Goal: a formation energy of -3.7187 eV/atom, within 0.1000 eV/atom, among 12 crystals that contain magnesium. Method PET-MAD-S 1.6, program UPET 0.3.1, one crystal per run.

Mean nearest-neighbour distance for each candidate, from earlier calculations:

\begin{tabular}{lrr}
\hline
candidate & structure & mean nearest-neighbour distance (Å) \\
\hline
Y2Mg3Ag5 & Amm2 & 2.750 \\
MgTiF6 & R-3 & 1.882 \\
MgZn4GaOs2 & R-3m & 2.628 \\
Mg2CuAuF6 & Fm-3m & 2.109 \\
MgS & P6\_3mc & 2.451 \\
CsRbMg2F6 & P4/mmm & 2.220 \\
Li3Mg5 & Im-3m & 3.003 \\
MgAl2S4 & spinel & 2.421 \\
SrCa3Mg8 & P3m1 & 3.311 \\
Mg3Te2Se & I-4m2 & 2.700 \\
LaYMgOs & F-43m & 3.125 \\
MgGeAsP & R3m & 2.413 \\
\hline
\end{tabular}

Previous results for crystals that contain magnesium: larger mean nearest-neighbour distance, mostly higher formation energy. Used to order the candidates.

1. Run 1, Li3Mg5: formation energy -0.0398 eV/atom.
2. Above target, so smaller mean nearest-neighbour distance next: MgTiF6, mean nearest-neighbour distance 1.882 Å, gives -3.7865 eV/atom.

That meets the target of -3.7187 eV/atom, so this crystal is the one looked for. Stopped after two runs.